**Control of minimum direct gap in HfTi3O8 (C222) by biaxial strain in the (100) plane**

For HfTi3O8 (C222), the biaxial strain in the (100) plane is sought at which the minimum direct gap equals 2.33 eV to within 0.01 eV. Each run uses PBEsol in GPAW 26.7.0. The available settings are limited to -3, -1.5, 0, +1.5 and +3 %.

We start at -3 %, which gives 2.13 eV. The first run sat at the limit of the available settings and fell short of the target. The next run, with 0 %, gives 2.26 eV. Drawing a straight line through the last two results gives about +1.6 % for the target. We use +1.5 %, the nearest available setting, and obtain 2.30 eV. A linear estimate from the last two runs places the target near +2.6 %. The closest setting that can be run is +3 %, and it gives 2.33 eV. The result lies within the tolerance, so the search stops here.

Each run described above appears in the table below, in the order in which it was made.

```
strain (%),minimum direct gap (eV)
-3,2.13
0,2.26
1.5,2.30
3,2.33
```